Adjustment of biaxial strain in its plane to obtain a given ionisation energy in TiMnCl6 (single layer)

This section determines the biaxial strain in its plane at which the ionisation energy of TiMnCl6 (single layer) reaches 6.122 eV, within 0.010 eV. The question is answered by calculations with PBEsol in VASP. Calculations can be performed only at the following settings: -2.4, -1.2, 0, +1.2 and +2.4 %.

An initial calculation at 0 % yields 6.231 eV.

The value exceeds the target, but one run gives no indication of the direction to take. A second run at -1.2 % gives 6.178 eV.

A straight line fitted to the last two values meets the target at approximately -2.5 %. The run at -2.4 %, the setting closest to this estimate, returns 6.122 eV.

The value falls within the accepted tolerance, which brings the search to an end after three runs.